Which of 9 films that contain hydrogen has an ionisation energy of 4.381 eV, within 0.090 eV? This is answered by calculating the ionisation energy of one candidate at a time, with HSEsol in VASP. Before these calculations, all structures were relaxed with a different method, PBEsol. Earlier calculations give the band gap for every candidate, as shown in the following table.

| candidate | crystal structure | film | band gap (eV) |
|---|---|---|---|
| NaLiH4N2(010) | Fdd2 | 6.3 Å | 3.47 |
| Na4H2ICl(11-20) | – | 7 Å, I at the surface | 4.27 |
| Na4H2ClF(11-20) | – | 7 Å, F at the surface | 3.68 |
| Na2HCl(11-20) | – | 7 Å, Cl at the surface | 4.24 |
| Na4H2BrCl(11-20) | – | 7 Å, Br at the surface | 4.28 |
| BaH2(001) | Pnma | 15.5 Å | 3.44 |
| Ca2HF3(010) | – | 7 Å, H at the surface | 5.66 |
| K4NiPtH4(110) | P4/mmm | 5.7 Å | 1.23 |
| NaAgH2F4(010) | C2/m | 8.8 Å | 4.67 |

For films that contain hydrogen, the band gap and the ionisation energy have mostly risen together in earlier results. Those with a larger band gap tend to have a higher ionisation energy, and this guides the choice.

NaAgH2F4(010) is calculated first, with a result of 7.218 eV. That is above the target. The next candidate therefore has a smaller band gap: K4NiPtH4(110), at 1.23 eV, which gives 2.775 eV. To bring the result up, the search picks a crystal with a larger band gap: BaH2(001) (3.44 eV). It gives 4.322 eV. It matches the target of 4.381 eV, so the search ends here.